**Identifying a candidate with the required longitudinal speed of sound among crystals that contain tungsten**

The aim is to find which of 12 crystals that contain tungsten has a longitudinal speed of sound of 5.61 km/s, to within 0.06 km/s. The longitudinal speed of sound is calculated for one candidate at a time with EAM in LAMMPS. The mean atomic mass is already known for every candidate and is listed below.

| candidate | structure | mean atomic mass (u) |
|---|---|---|
| Ta5W4Mo | P4/mmm | 174 |
| W4Mo3 | Fmmm | 146 |
| TaW4Mo3 | Cmmm | 151 |
| CoW7 | Cmmm | 168 |
| W4Mo3 | Fmm2 | 146 |
| WMo2 | I4/mmm | 125 |
| TaW | Imma | 182 |
| W2Mo5 | C2/m | 121 |
| WMo | Cmmm | 140 |
| WMo3 | Fm-3m | 118 |
| W3Mo | Fm-3m | 162 |
| W6Mo | R-3 | 171 |

Among crystals that contain tungsten, a higher mean atomic mass has mostly gone with a lower longitudinal speed of sound in earlier results. This trend is used to choose which candidate to try.

First to be calculated is WMo3, with a longitudinal speed of sound of 6.19 km/s. The result lies above the target. The next choice, WMo, has a higher mean atomic mass of 140 u and gives 5.72 km/s. Since the result is above the target, W4Mo3 (Fmm2) is chosen next for its higher mean atomic mass of 146 u. Its result is 5.62 km/s. This meets the target of 5.61 km/s to within tolerance, and the search among the crystals ends.